# Selecting among crystals of space group Imm2 a crystal with a prescribed density

Using PBE+D3(BJ) in VASP 6.6.1, the density is calculated for one candidate after another, in order to find which of 11 crystals of space group Imm2 reaches 6.9 g/cm³ within 0.2 g/cm³. Already known for all candidates is the mean atomic mass, listed in the table below.

```
candidate  mean atomic mass (u)
NbW2MoSe8                    99
TaNbMo2S8                    60
Nb2WMoSe8                    91
P2CO5                        19
NbW3Se8                     106
ReWTeSe3                    122
TiW3Se2S6                    79
VSeBrCl                      61
WMoTeS3                      84
GaB7PN7                      17
WMoTe2Se2                   115
```

Among crystals of space group Imm2, a higher mean atomic mass has in earlier results mostly gone with a higher density, and the search is guided accordingly.

The search begins with ReWTeSe3. Its density is calculated to be 9.6 g/cm³. Since the value is too high, a candidate with a lower mean atomic mass is chosen, namely TiW3Se2S6 (79 u). The calculation gives 7.2 g/cm³. As the value exceeds the target, the next candidate should have a lower mean atomic mass. This is VSeBrCl, at 61 u, which gives 4.4 g/cm³. Since the required mean atomic mass should lie between 61 u and 79 u, as the results and the guiding rule indicate, and since no untried candidate has a mean atomic mass in that interval, the search closes without a result. The closest value found was TiW3Se2S6's, 7.2 g/cm³.